### A screen of crystals that contain molybdenum for a desired Young's modulus

Calculations with PET-MAD-S 1.6 in UPET 0.3.1 are used to search 15 crystals that contain molybdenum for one whose Young's modulus comes to 341 GPa, allowing a deviation of 10 GPa, with one candidate calculated at a time. For each of the candidates, the formation energy is known from previous calculations, as summarised in the table that follows.

| candidate | structure | formation energy (eV/atom) |
|---|---|---|
| W2Mo2Si5Ge3 | Pm | −0.21 |
| NbMoAs2 | P2_1/m | −0.50 |
| Ta2WMo3 | Amm2 | −0.06 |
| MoSiC2 | P-4m2 | 0.32 |
| TaNbMoSi6 | P2 | −0.46 |
| TaMo2N3 | P-3m1 | −0.71 |
| TaWMoP3 | P3m1 | −0.68 |
| TaMoC2 | P-6m2 | −0.29 |
| TiMo3N4 | P-6m2 | −0.85 |
| W2MoN3 | P-62c | −0.27 |
| TaW2Mo3 | P4/mmm | −0.08 |
| W3MoSi8 | P2/m | −0.35 |
| Ru2Mo2P3C | P3m1 | −0.22 |
| NbMoN2 | Imm2 | −0.90 |
| W2MoSi3Ge3 | I4mm | −0.14 |

Among crystals that contain molybdenum, a higher formation energy has mostly gone together with a lower Young's modulus in earlier results, which provides a guide for the search.

The search begins with Ru2Mo2P3C, whose Young's modulus comes out as 286 GPa. With the value too low, the next choice is TaNbMoSi6, which has a lower formation energy of −0.46 eV/atom and gives 345 GPa. This time the result, 345 GPa for TaNbMoSi6, meets the target, and two runs were needed in all.